To find the strain along [0001] under uniaxial stress that brings the uniaxial stress of AlAs (wurtzite) to 1.271 GPa (tolerance 0.300 GPa), we ran a series of rSCAN calculations in VASP 6.6.1. Only the settings -2, -1, +1 and +2 % are accessible in the present set of runs.

We started at -2 %, which gives -3.038 GPa.

At this stage the result was too low. It is known that more stretching needs more tensile stress, so +1 % was chosen next, giving 1.476 GPa.

The result agrees with the target of 1.271 GPa within the tolerance, so the search stopped here.